The task is to find, among 11 films with (11-20) faces, a crystal whose electron affinity is 4.6 eV, allowing a deviation of 0.1 eV. We calculate the candidates one after another with PBE+D3(BJ) in VASP. The crystal structures used here had previously been relaxed with PBEsol.

Earlier calculations have already given the band gap of every candidate. These values are collected in the following table.

| candidate | crystal structure | film | band gap (eV) |
|---|---|---|---|
| Cd5TeSeS3(11-20) | R3m | 8.5 Å | 1.47 |
| MgSnN2(11-20) | R3m | 3.4 Å | 1.18 |
| GaBSbAs(11-20) | R3m | 7.7 Å | 0.56 |
| MgZn2CdS4(11-20) | P3m1 | 9.8 Å | 2.48 |
| ZnGeAs2(11-20) | R3m | 8.0 Å | 0.23 |
| ZnSe(11-20) | wurtzite | 8.0 Å | 2.22 |
| InGaZnO4(11-20) | R3m | 8.3 Å | 1.43 |
| Al4PN3(11-20) | P3m1 | 8.2 Å | 1.00 |
| AlGaInAs3(11-20) | P3m1 | 4.1 Å | 1.67 |
| CuCl(11-20) | wurtzite | 5.6 Å | 2.12 |
| GaIn2Sb3(11-20) | P3m1 | 9.0 Å | 0.66 |

Within films with (11-20) faces, earlier results show that the electron affinity is mostly smaller when the band gap is larger. This observation guides the choice that follows. To begin with, we calculate CuCl(11-20) and find an electron affinity of 3.3 eV. Because this is too low, the next run is for ZnGeAs2(11-20), a crystal with a smaller band gap (0.23 eV). It yields 4.6 eV. This is the crystal we were looking for, and the search ends here after two runs.